**Biaxial strain in the (111) plane as a means to set the mean nearest-neighbour distance of MgO (rock salt)**

The target is a mean nearest-neighbour distance of 2.0961 Å ± 0.0030 Å for MgO (rock salt). The required biaxial strain in the (111) plane is found from PBE runs in VASP 6.6.1. The accessible settings are restricted to -2.4, -1.2, 0, +1.2 and +2.4 %.

The run at 0 % returns 2.1235 Å. The result so far is too high. Given that stretching a crystal usually moves its atoms apart, -2.4 % is run next and yields 2.0954 Å. This is within tolerance of the target, and no further runs are needed.